Selecting by volume per atom from a set of crystals that contain silver

Which of 13 crystals that contain silver has a volume per atom of 12.893 Å³, within 0.500 Å³? The volume per atom is calculated with PET-MAD-S 1.6+D3(BJ) in UPET, one candidate at a time. To guide the search, we use the mean atomic mass of each candidate, which is already available:

<table>
<tr><th>candidate</th><th>structure</th><th>mean atomic mass (u)</th></tr>
<tr><td>Mg2Ag4Ge2Te7S</td><td>P1</td><td>96.91</td></tr>
<tr><td>GaAgTeS</td><td>R3m</td><td>84.31</td></tr>
<tr><td>AgBr</td><td>rock salt</td><td>93.89</td></tr>
<tr><td>Rb2InAgCl6</td><td>Fm-3m</td><td>60.63</td></tr>
<tr><td>Ga2CuAgSe4</td><td>I-4</td><td>78.34</td></tr>
<tr><td>MgAg2GeTe4</td><td>Ama2</td><td>102.88</td></tr>
<tr><td>CdAg2SiTe4</td><td>I-42m</td><td>108.33</td></tr>
<tr><td>NaAgCl2</td><td>P4/mmm</td><td>50.44</td></tr>
<tr><td>AgBF4</td><td>Cmcm</td><td>32.45</td></tr>
<tr><td>BaLiAgGeSe4</td><td>I-4</td><td>80.08</td></tr>
<tr><td>AlCdAgHgTe4</td><td>I-4</td><td>119.78</td></tr>
<tr><td>AlGaAg2S4</td><td>I-4</td><td>55.09</td></tr>
<tr><td>LaAgSeO</td><td>I4_1md</td><td>85.44</td></tr>
</table>

For crystals that contain silver, earlier results suggest that the volume per atom tends to be larger when the mean atomic mass is higher. We let this guide the search. Our first choice is AlGaAg2S4, which gives 21.015 Å³. Too high. We therefore choose AgBF4, whose mean atomic mass is lower (32.45 u), and find 13.077 Å³. That matches the target of 12.893 Å³, and the search is complete.